At which pressure does the volume per atom of ScAuGe (P6_3mc) come to 18.7 Å³, within 0.1 Å³? We answer this with r2SCAN calculations in VASP 6.6.1. Only the settings 0, 5, 10 and 15 GPa are available for runs.

We start at 15 GPa and obtain 16.8 Å³. It is known that pressure lowers the volume per atom. With the value too low, the next setting is 5 GPa, and it gives 17.9 Å³. A straight line through the last two runs reaches the target at about -2.3 GPa. The nearest available setting, 0 GPa, gives 18.7 Å³. The target, 18.7 Å³, is met within tolerance. Search complete.